## Finding the strain along [1-100] under uniaxial stress at which SnS2 (CdI2 type) reaches the wanted uniaxial stress

My goal was a uniaxial stress of -0.88 GPa for SnS2 (CdI2 type), within 0.10 GPa, by adjusting the strain along [1-100] under uniaxial stress. I did the calculations in CP2K at the PBE+D3(BJ) level. The settings available to me are -1, -0.5, +0.5 and +1 %, and nothing in between.

I started at +0.5 % and got 0.56 GPa. The value so far was too high. Since more stretching needs more tensile stress, I knew which side to go to, and the next run at -1 % gave -1.14 GPa. The target lies between the results at -1 % and +0.5 %, so I tried -0.5 %, which is between them. It gave -0.56 GPa. I ended without a setting that works. -1 % and -0.5 % are adjacent settings whose results bracket -0.88 GPa, yet both miss the tolerance. -1 % comes closest at -1.14 GPa, and interpolating linearly puts the target near -0.78 %.